Among 11 films that contain oxygen, one with a band gap of 3.39 eV, within 0.10 eV, is sought. Calculations with PBE in CP2K are run one candidate at a time.

Earlier calculations give the mean nearest-neighbour distance of each candidate. The table lists these values.

```
candidate        crystal structure                     film  mean nearest-neighbour distance (Å)
Al2O3(0001)                   R-3c                    6.5 Å                                 1.79
RhO2(001)                   rutile                    4.7 Å                                 1.91
SrFePbO4(001)                    –  12 Å, Pb at the surface                                 2.10
GeO2(100)                 P4_12_12                    5.0 Å                                 1.78
AlInCdO4(11-20)                R3m                    5.0 Å                                 1.96
CeO2(111)                 fluorite                    9.3 Å                                 2.35
CdO(001)                         –   7 Å, Cd at the surface                                 2.35
ZrHfO4(100)                   Cmmm                    3.4 Å                                 2.05
TiO2(110)                 I4_1/amd                    9.3 Å                                 1.87
RuO2(100)                   rutile                    8.9 Å                                 1.94
NbNO(100)                   I4_1md                    5.9 Å                                 1.94
```

We choose candidates using a trend in earlier results for films that contain oxygen. In these, the band gap is mostly smaller when the mean nearest-neighbour distance is larger.

The search begins with RuO2(100). Its band gap is 0.00 eV. The value falls short of the target. GeO2(100), whose mean nearest-neighbour distance is smaller at 1.78 Å, is calculated next. It gives 3.40 eV. This crystal meets the target. The search took two runs.